I want to find which of 9 crystals that contain fluorine has a minimum direct gap of 8.6 eV, within 0.3 eV. I calculate the minimum direct gap for one candidate at a time with GLLB-SC in GPAW. Geometries: relaxed earlier with r2SCAN+D3(BJ), then kept fixed for these calculations.

I list the known mean atomic mass of every candidate here:

\begin{tabular}{lrr}
\hline
candidate & structure & mean atomic mass (u) \\
\hline
SnF4 & I4/mmm & 38.94 \\
HgF & I4/mmm & 109.79 \\
ZrF4 & Ccce & 33.44 \\
SnH4N2F2 & C2/m & 20.97 \\
ScH4NF4 & I4/mcm & 13.90 \\
SnBr2F2 & Cmmm & 63.30 \\
MgAu2F12 & P-4m2 & 43.08 \\
PF5 & P6\_3/mmc & 20.99 \\
AsF5 & P6\_3/mmc & 28.32 \\
\hline
\end{tabular}

Earlier results for crystals that contain fluorine show that those with a higher mean atomic mass mostly have a smaller minimum direct gap. I use this to choose the next candidate.

1. Candidate 1 is ScH4NF4. Result: 10.6 eV.
2. That is too high, so next is a crystal with a higher mean atomic mass: AsF5, at 28.32 u. It gives 8.7 eV.

AsF5 comes out at 8.7 eV, which meets the target of 8.6 eV.